**A search through crystals of space group P1 that contain nitrogen for a given mean nearest-neighbour distance**

The task is to find a crystal among 9 crystals of space group P1 that contain nitrogen whose mean nearest-neighbour distance is 1.925 Å. A deviation of 0.010 Å is allowed. We calculate one candidate after another with r2SCAN in the unnamed plane-wave code. For all candidates, the mean atomic mass is known in advance. It is listed below.

| candidate | mean atomic mass (u) |
|---|---|
| AlIn5SbAs3N2 | 81.3 |
| Li2SeC2SN2 | 22.1 |
| YSc2Al2InN6 | 36.0 |
| Mg4Si2GeSnN8 | 28.5 |
| Si3GeN4O2 | 24.5 |
| Zn4SiGe3N8 | 38.7 |
| Si3GeSeN4O | 30.8 |
| YGa9In2N12 | 46.4 |
| Al2GaInSbN3 | 50.3 |

For crystals of space group P1 that contain nitrogen, earlier results link two properties. A higher mean atomic mass mostly comes with a larger mean nearest-neighbour distance. We pick candidates with this in mind. The first candidate is Li2SeC2SN2. Its mean nearest-neighbour distance comes out as 1.495 Å. We are below the target. Next is YGa9In2N12, with a higher mean atomic mass of 46.4 u. Its result is 1.964 Å. By a straight line through the last two results, we need a mean atomic mass of about 44.4 u. Zn4SiGe3N8 has 38.7 u, the nearest value left. Its result is 1.853 Å. Look at the range of mean atomic mass that the search points to. It runs from 38.7 u to 46.4 u. This range follows from the results so far and from the rule that guided the search. None of the remaining candidates lies in it. Of all crystals tried in the three runs, YGa9In2N12 came nearest, at 1.964 Å. So the search ends without finding the wanted crystal.